**Locating a crystal of required band gap among crystals that contain selenium**

Problem: from 12 crystals that contain selenium, find a crystal with a band gap of 0.52 eV (tolerance 0.03 eV). The band gap is computed with G0W0@PBE in VASP 6.6.1 for one candidate at a time. Before these calculations, the structures had been relaxed with a different method, PBE+D3(BJ). The following table gives the known mean atomic mass of every candidate.

| candidate | structure | mean atomic mass (u) |
|---|---|---|
| WSe2 | R3m | 114 |
| AlGa3Te2SeS | P3m1 | 75 |
| Sn2Se3S | P3m1 | 84 |
| In2SeS | P2_1/m | 85 |
| W2Mo2Se3S5 | Cm | 80 |
| BiAsTeSe2 | R3m | 114 |
| Bi2Se3 | R-3m | 131 |
| BiSbTeSe2 | P2/m | 123 |
| GaInSe2 | Pm | 86 |
| In2TeSe | R3m | 109 |
| PtSnSe2S2 | P3m1 | 89 |
| AlGaTeSe | P3m1 | 76 |

For crystals that contain selenium, earlier results suggest that a higher mean atomic mass usually comes with a smaller band gap, so the choice follows that trend.

First, GaInSe2 is calculated, with a band gap of 1.14 eV.

The last value is too high. Choosing a higher mean atomic mass leads to WSe2, with a mean atomic mass of 114 u, which gives 1.20 eV.

The result for WSe2 moved away from the target, contrary to the rule of thumb. The mean atomic mass is therefore not all that determines the result. The search continues. A candidate with a higher mean atomic mass should bring the value down. The next one is Bi2Se3, whose mean atomic mass is 131 u, and it gives 0.41 eV.

A linear estimate places the target near a mean atomic mass of 129 u. The next candidate is BiSbTeSe2 (123 u), the closest of those remaining, with a result of 0.52 eV.

This matches the target of 0.52 eV within the tolerance. The crystal sought has been found.